The aim here is to find the strain along [110] under uniaxial stress for which TeO2 (P4_12_12) has a volume per atom of 14.048 Å³, within 0.020 Å³, using PBEsol calculations in GPAW. Runs are limited to -3.6, -2.4, -1.2 and 0 %, and no intermediate settings are available.

A first calculation is made at 0 % and gives 14.387 Å³. Physically, stretching a crystal usually gives it more volume. As the value so far is too high, the next run was made with −1.2 %, which yields 14.226 Å³. A linear estimate from the last two results places the target near −2.5 %. We therefore run at −2.4 %, the closest available setting, and obtain 14.057 Å³. The result is within the tolerance of the target value, so no further runs are needed.